Which crystal, of 9 crystals of space group P6_3/mmc that contain sulfur, reaches a band gap of 2.24 eV, within 0.09 eV? Candidates are calculated singly with PBEsol in Quantum ESPRESSO 7.5. Below is the volume per atom for each candidate, as found in earlier calculations.

| candidate | volume per atom (Å³) |
|---|---|
| GaInS3 | 20.9 |
| Cs2S | 36.0 |
| K2S | 27.4 |
| KNbS2 | 19.5 |
| Hf2CS | 14.5 |
| Na2S | 20.0 |
| Rb2S | 31.6 |
| Zr2CS | 15.0 |
| GaCuS2 | 18.9 |

In earlier results for crystals of space group P6_3/mmc that contain sulfur, volume per atom and band gap mostly rise together. A candidate with a larger volume per atom is therefore expected to have a larger band gap.

1. First: GaCuS2. Result: 0.38 eV.
2. Too low. Next comes Rb2S, with a larger volume per atom of 31.6 Å³. Result: 2.06 eV.
3. That is too low, so the next candidate has a larger volume per atom: Cs2S, at 36.0 Å³. It gives 2.22 eV.

This is the crystal that was looked for, so the search ends.